The strain along [110] under uniaxial stress at which TaRu3 (Cu3Au type) reaches a chosen Fermi velocity

Using r2SCAN in GPAW, I searched for the strain along [110] under uniaxial stress at which the Fermi velocity of TaRu3 (Cu3Au type) equals 5.00 ×10⁵ m/s, within a tolerance of 0.01 ×10⁵ m/s. Runs are possible only at the following settings: 0, +0.5, +1 and +1.5 %.

The starting point was +1.5 %, where the result was 4.96 ×10⁵ m/s. +0.5 % was tried next, because the first run, made at the end of the range of settings, gave a value that was too low and left candidates on one side only. It gave 5.04 ×10⁵ m/s. A linear estimate from the last two runs places the target at about +1.00 %. I ran the nearest available setting, +1 %, and obtained 5.00 ×10⁵ m/s. As this is within the tolerance, no further runs were needed. The search took three runs in total.